### On the biaxial strain in the (001) plane required for a given strain normal to the plane in Sn2SeS3 (Ima2)

At which biaxial strain in the (001) plane does the strain normal to the plane of Sn2SeS3 (Ima2) reach 0.52 %, within 0.05 %? This was determined by PET-OMat-S calculations in UPET. Runs can be carried out at -1, -0.5, +0.5 and +1 % and at no other settings.

A first calculation at -0.5 % gives a value of 0.25 %. So far the value is too low. It is known that a crystal that is stretched in a plane usually gets thinner across it. The search therefore continues with -1 %, and the result is 0.52 %. This value meets the target within the tolerance, and the search is therefore complete.